# CdSi2SnO7 (C2): adjusting biaxial strain in the (001) plane to reach a set mean nearest-neighbour distance

Task: find the biaxial strain in the (001) plane at which the mean nearest-neighbour distance of CdSi2SnO7 (C2) reaches 1.731 Å, within 0.001 Å. Calculations with MACE-MPA-0 in MACE answer this. Runs are possible only at -1.5, -0.75, 0, +0.75 and +1.5 %.

Starting at 0 % yields 1.733 Å. So far the result is too high, and stretching a crystal usually moves its atoms apart. That points to -1.5 %, which gives 1.729 Å. From the last two runs, a linear estimate gives roughly -0.75 %. -0.75 % is the nearest setting on offer, and it yields 1.731 Å. This lies within the tolerance. Done in three runs.

Below, each run from the text above appears in sequence.

```
strain (%),mean nearest-neighbour distance (Å)
0,1.733
-1.5,1.729
-0.75,1.731
```